## Biaxial strain in its plane needed to reach a target work function in Ge2P2Te (single layer)

The task is to find the biaxial strain in its plane at which Ge2P2Te (single layer) has a work function of 5.06 eV, to within 0.01 eV. The calculations use LDA in SIESTA. The runs were limited to -2.4, -1.2, 0, +1.2 and +2.4 %, and any answer has to be chosen from among these settings.

At 0 %, the starting point, the result is 5.09 eV.
That lies too high. To learn which way the value moves, a second run is made at -1.2 %. It gives 5.06 eV.
The value is within the tolerance, which completes the search after two runs.